The task is to identify which of 13 crystals of space group P3m1 reaches a band gap of 3.039 eV within 0.060 eV. Calculations with WC in SIESTA treat one candidate at a time. The geometries had been optimized with PBEsol prior to the calculations reported here.

The candidates and their known mean atomic mass are listed in the table below.

| candidate | mean atomic mass (u) |
|---|---|
| LaYGa2O6 | 46 |
| Al3InN4 | 31 |
| Mg2CdO3 | 35 |
| AlGaPN | 35 |
| HfTaCN | 96 |
| SiGe2Sn | 73 |
| TiTaCN | 64 |
| ZrTaCN | 75 |
| GaAlP2 | 40 |
| Ti2Nb3CrN6 | 43 |
| ScAl3N4 | 23 |
| Ga2InN3 | 49 |
| LaYIn2O6 | 55 |

Within crystals of space group P3m1, earlier results link a higher mean atomic mass to a smaller value of band gap in most cases. The candidates are chosen accordingly.

1. Starting with HfTaCN, the band gap is found to be 0.000 eV.
2. Too low a value calls for a lower mean atomic mass, so ScAl3N4 (23 u) follows. It gives 3.015 eV.

This crystal matches the target 3.039 eV, so the search stops here after two runs.